Volume per atom of TiAlW (Fmm2) as a function of strain along [010] under uniaxial stress

Question: at which strain along [010] under uniaxial stress does the volume per atom of TiAlW (Fmm2) reach 16.133 Å³, within 0.010 Å³? The answer is obtained from PW91 calculations in SIESTA. Calculations are available only at -2.4, -1.6, -0.8 and 0 %.

Starting at −2.4 %, the value obtained is 16.043 Å³. It is known that stretching a crystal usually gives it more volume. As the value so far is too low, the search continued with −0.8 %. The result was 16.162 Å³. The target is bracketed by the runs at −2.4 % and −0.8 %. A run at −1.6 %, in between, yields 16.101 Å³. No available setting reaches 16.133 Å³ within the tolerance. The two results that enclose it come from the neighbouring settings −1.6 % and −0.8 %. −0.8 % is the closer one, with 16.162 Å³. Linear interpolation places the target at about −1.18 %.